LaTe (rock salt): locating a target volume per atom as a function of biaxial strain in the (110) plane

The biaxial strain in the (110) plane required for the volume per atom of LaTe (rock salt) to reach 33.58 Å³, within a tolerance of 0.05 Å³, is located by a series of PET-OMat-S runs in UPET 0.3.1. Runs could be performed at -1.5, -0.75, 0, +0.75 and +1.5 % only.

The search is started at 0 %, where 34.06 Å³ is obtained. Because stretching a crystal usually gives it more volume and the current value was too high, -0.75 % was chosen for the next run, giving 33.81 Å³.

From a straight line through the two most recent results, the target is expected at about -1.44 %. At -1.5 %, the nearest available setting, 33.55 Å³ is obtained. The result falls within the tolerance, and the search was terminated at this point.